Finding the biaxial strain in the (0001) plane that gives TaNb4C5 (R-3m) the density we want

We run UPET with PET-OMAD-S on TaNb4C5 (R-3m) and change the biaxial strain in the (0001) plane until the density lands on 9.096 g/cm³, within 0.020 g/cm³. We can only run calculations at 0, +1.5, +3 and +4.5 %, so those are the settings we have to work with.

The first run, at 0 %, gives 9.236 g/cm³. Right now we are too high. Here the physics helps: stretching a crystal usually lowers its density. That points us to +1.5 %, which gives 9.102 g/cm³. We are within the tolerance now, so we can stop. In total it takes two runs.